### Searching crystals that contain gallium for a given band gap

The question: which of 15 crystals that contain gallium has a band gap of 1.47 eV, within 0.20 eV? We calculate the band gap with r2SCAN in GPAW, one candidate at a time. Before these calculations, the crystal structures were relaxed with a different method, PBEsol.

The table below gives the mean atomic mass of each candidate, which is known beforehand.

| candidate | structure | mean atomic mass (u) |
|---|---|---|
| Ga2Fe4Co | R-3m | 60 |
| Ga2In2SbAs3 | Cm | 89 |
| Sc2AlGaO6 | P-6m2 | 28 |
| GaInTe2 | I4/mcm | 110 |
| Ga3InAs4 | P-43m | 78 |
| Al2GaP3 | P3m1 | 36 |
| Ga3InAsN3 | P3m1 | 55 |
| Cs2Ga2Br3Cl3 | Fmm2 | 75 |
| BaGa4Sn | P3m1 | 89 |
| Al2GaSb2As | I-4m2 | 74 |
| Ga2SbAs | P3m1 | 84 |
| AlGaS3 | Pmn2_1 | 39 |
| LiGaSiO4 | C2/m | 24 |
| ScGaN2 | Cm | 36 |
| GaRh3Ge2 | P6/mmm | 87 |

Among crystals that contain gallium, a higher mean atomic mass mostly goes with a smaller band gap, according to earlier results. That helps us pick the next candidate.

We begin with ScGaN2, which gives 2.30 eV. The value is too high. Going to a higher mean atomic mass, the next candidate is Ga3InAsN3 at 55 u, giving 0.00 eV. Going by a straight line through the last two points, a mean atomic mass of about 43 u should hit the target. The nearest candidate left is AlGaS3 (39 u), giving 1.99 eV. Let's close this search. Our rule and the runs so far tell us the right crystal should sit between 39 u and 55 u in mean atomic mass. There is no remaining candidate in that interval. Of everything we computed, AlGaS3 came closest, with 1.99 eV.